### Tuning the volume per atom of CsO (Immm) by biaxial strain in the (100) plane

At which biaxial strain in the (100) plane does the volume per atom of CsO (Immm) come to 25.511 Å³, within 0.060 Å³? I used PBEsol calculations in VASP 6.6.1 to find out. Only the settings -1, 0, +1 and +2 % are open to calculation here.

A first calculation at 0 % gives 25.387 Å³. So far the value is too low. Since stretching a crystal usually gives it more volume, I moved to +1 %, which gives 25.671 Å³. Neither 0 % nor +1 % gives a result within the tolerance, although 25.511 Å³ lies between the two, and no setting lies between them. I report 0 % as the closest, at 25.387 Å³. A straight line through both results meets 25.511 Å³ at about +0.4 %.